Finding the right band gap among films that contain indium

Using VASP 6.6.1 with PBEsol, we calculate the band gap of 10 films that contain indium one at a time until one comes within 0.040 eV of 1.132 eV.

Each candidate's mean nearest-neighbour distance has been calculated before, and the values are gathered here.

\begin{tabular}{lrrr}
\hline
candidate & crystal structure & film & mean nearest-neighbour distance (Å) \\
\hline
Ga3In2As3P2(010) & Imm2 & 8.1 Å & 2.439 \\
InBi(100) & P4/nmm & 14.7 Å & 3.077 \\
InNi3Bi(11-20) & P-6m2 & 6.4 Å & 2.515 \\
In3Ni2(0001) & P-3m1 & 21.1 Å & 2.618 \\
In2TeC(11-20) & R3m & 3.9 Å & 2.288 \\
LiInSe2(110) & I-42d & 4.2 Å & 2.568 \\
Ga3InAs2P2(010) & Cm & 10.0 Å & 2.387 \\
ZnIn2(101) & I4/mcm & 6.3 Å & 2.785 \\
GaInSbP(11-20) & R3m & 6.4 Å & 2.463 \\
In2SbP(100) & – & 12 Å, P at the surface & 2.807 \\
\hline
\end{tabular}

Earlier work on films that contain indium suggests a helpful rule for them: where the mean nearest-neighbour distance is larger, the band gap is mostly smaller. This guides the choice. Our first calculation, for In3Ni2(0001), yields 0.000 eV. That is too low, so we turn to a crystal with a smaller mean nearest-neighbour distance: In2TeC(11-20), whose mean nearest-neighbour distance is 2.288 Å. It gives 1.109 eV. This crystal fits the target of 1.132 eV, which ends the search.